Using PBE+D3(BJ) in VASP 6.6.1, I vary the pressure until the lattice parameter a of PtSnSe2S2 (Pm) is 5.357 Å to within 0.030 Å. Runs are possible at 0, 2, 4 and 8 GPa and at no other setting.

At 4 GPa the result is 4.974 Å. Result is too low. From physics, pressure usually shortens the lattice parameters. Next I ran 0 GPa, and it gave 5.350 Å. This is within tolerance, so the search ends after two runs.